I looked for the pressure at which the band gap of Li2MoGeO6 (R-3) hits 2.369 eV (tolerance 0.004 eV), using PBEsol in FLEUR. Relaxation was done separately, with r2SCAN. Runs are only available at 0, 2, 4, 6 and 8 GPa.

At 6 GPa the result is 2.438 eV. Too high, but one run can't show which way to move. A second run at 8 GPa: 2.456 eV. A linear estimate from the last two runs points to about −1.7 GPa, so I ran the nearest setting, 0 GPa: 2.372 eV. 0 GPa does it, with 2.372 eV against the target of 2.369 eV. Total: three runs.

Every run above is in the table below, in the order it was made.

| pressure (GPa) | band gap (eV) |
|---|---|
| 6 | 2.438 |
| 8 | 2.456 |
| 0 | 2.372 |